Calculations with PBE in VASP search 10 films that contain phosphorus for a work function of 5.04 eV, within 0.05 eV, one candidate at a time.

For each candidate, earlier calculations already provide the mean nearest-neighbour distance. The following table summarises these values.

```
candidate        crystal structure                     film  mean nearest-neighbour distance (Å)
Ni2PI(010)                      Cm                    7.4 Å                               2.2217
Ga2AsP(110)                   C2/m                    7.6 Å                               2.3787
InSb2P3(11-20)               P-6m2                    7.0 Å                               2.5190
SrIn2SbP(11-20)             P6_3mc                    6.6 Å                               2.7423
Ga2SbP(11-20)                 R-3m                    5.6 Å                               2.5755
LiNiP(100)                  P4/nmm                    9.3 Å                               2.3345
Co2PBr(11-20)                P-6m2                    8.1 Å                               2.2282
Co2Ir4P3(111)                    –  10 Å, Co at the surface                               2.3702
MoP(11-20)                 WC type                    8.1 Å                               2.4203
LaY3P4(100)                 I4/mmm                    5.8 Å                               2.7792
```

Earlier results indicate that, within films that contain phosphorus, the work function is mostly smaller where the mean nearest-neighbour distance is larger. This trend guides the selection.

1. First in line is InSb2P3(11-20), with a calculated work function of 4.48 eV.
2. That is too low, so the next candidate has a smaller mean nearest-neighbour distance: LiNiP(100), at 2.3345 Å. It gives 4.35 eV.
3. Against expectation, LiNiP(100) lands further from the target. The mean nearest-neighbour distance alone does not govern the result, so we keep searching. Since the value is too low, the search moves to Ni2PI(010), whose mean nearest-neighbour distance is smaller at 2.2217 Å. Its result is 5.03 eV.

This crystal is the one the search looks for, so the search ends.